Calculations with PET-MAD-S 1.6 in UPET 0.3.1, made for one candidate at a time, are used to identify which of 11 crystals that contain aluminium has a formation energy of -0.21 eV/atom, within 0.04 eV/atom. For each candidate, the volume per atom is known from earlier calculations and is given here.

| candidate | volume per atom (Å³) |
|---|---|
| Al3Hg (P-6m2) | 17.805 |
| Nb4Al2CN (P-3m1) | 14.285 |
| NbAl3 (I4/mmm) | 15.757 |
| ScAlIn4As6 (P3m1) | 27.479 |
| AlGaInAs3 (P3m1) | 24.704 |
| Ti4AlSiN2 (P-6m2) | 12.778 |
| AlGa7Sb4As4 (Pm) | 25.817 |
| AlIn4Sb5 (R3m) | 33.830 |
| Al2Ga3InAs4N2 (Cm) | 18.854 |
| AlIn3As2P2 (Cm) | 25.560 |
| Sc5Al2N7 (R-3m) | 10.398 |

Previous results show a trend within crystals that contain aluminium: a larger volume per atom mostly goes with a higher formation energy. The search uses this to choose.

As a starting point, AlGaInAs3 is calculated, giving a formation energy of -0.44 eV/atom.

Too low a result leads to ScAlIn4As6, a candidate with a larger volume per atom (27.479 Å³). The calculation gives -0.52 eV/atom.

Contrary to the rule of thumb, ScAlIn4As6 gives a value further from the target, which shows that the volume per atom is not the only factor. Further candidates are calculated. A larger volume per atom is needed after this low result, and AlIn4Sb5, at 33.830 Å³, is calculated next, giving -0.23 eV/atom.

That crystal meets the target of -0.21 eV/atom, and the search stops here.